Among 11 selenium-doped crystals, I look for a substitution energy of 8.4 eV within 0.3 eV. Each candidate is calculated in turn with MACE-MPA-0 in MACE. I start from the distance to the site's neighbours values of the candidates, known from earlier calculations and collected in the following table.

| candidate | crystal structure | defect | mean distance to neighbours (Å) |
|---|---|---|---|
| ZnSnAs2 | I-42d | Se-doped, cell of 32 atoms | 2.678 |
| AlInAs2 | P-4m2 | Se-doped, cell of 32 atoms | 2.679 |
| Ga2SbAs | P-4m2 | Se-doped, cell of 32 atoms | 2.613 |
| SrS | rock salt | Se-doped, cell of 54 atoms | 3.086 |
| MgSiO3 | Pnma | Se-doped, cell of 40 atoms | 2.324 |
| CaS | zinc blende | Se-doped, cell of 32 atoms | 2.852 |
| Ga4SbAsP2 | R3m | Se-doped, cell of 32 atoms | 2.582 |
| BaZnSnSb2 | Cmc2_1 | Se-doped, cell of 30 atoms | 3.216 |
| SiO2 | C2/c | Se-doped, cell of 24 atoms | 1.850 |
| InN | rock salt | Se-doped, cell of 32 atoms | 2.593 |
| In5As4P | R3m | Se-doped, cell of 30 atoms | 2.783 |

Among selenium-doped crystals, a larger distance to the site's neighbours has mostly gone with a lower substitution energy in earlier results, and I rely on this to choose among the candidates.

The first candidate is Se-doped CaS, for which I obtain 0.2 eV. Too low. A crystal with a smaller distance to the site's neighbours comes next, namely Se-doped SiO2 at 1.850 Å, which gives 8.4 eV. I therefore take this crystal as the one I was looking for, since its result meets the target within the tolerance. In total I made two runs.